The share of Se replaced by S at which ZrSe2 (CdI2 type) reaches a target volume per atom

The aim is to find the share of Se replaced by S that brings the volume per atom of ZrSe2 (CdI2 type) to 25.3 Å³ within 0.1 Å³. We calculate this with HSE06+D3 in VASP 6.6.1. We compute this quantity only at 0, 25, 50, 75 and 100 %.

We start at 50 % and obtain 24.6 Å³.

This is too low, and a single run does not show which way to go, so we add a second run at 75 %, which gives 23.9 Å³.

From a linear estimate, the target lies at about 25 %. The nearest setting we can use is 25 %, and it yields 25.3 Å³.

The result meets the tolerance, and no further runs are needed.